Density of CuSnH12N2O6 (P-1) versus biaxial strain in the (100) plane: search for a target value

We search for the biaxial strain in the (100) plane that brings the density of CuSnH12N2O6 (P-1) to 3.10 g/cm³, within 0.01 g/cm³, using rev-vdW-DF2 calculations in VASP. Runs can be made at -3, -1.5, 0, +1.5 and +3 % and at no other settings.

The run at -3 % comes first and gives 3.25 g/cm³. The current value is too high, and stretching a crystal usually lowers its density. The search therefore moves to 0 %, which yields 3.10 g/cm³. This lies within the tolerance, and the search is complete.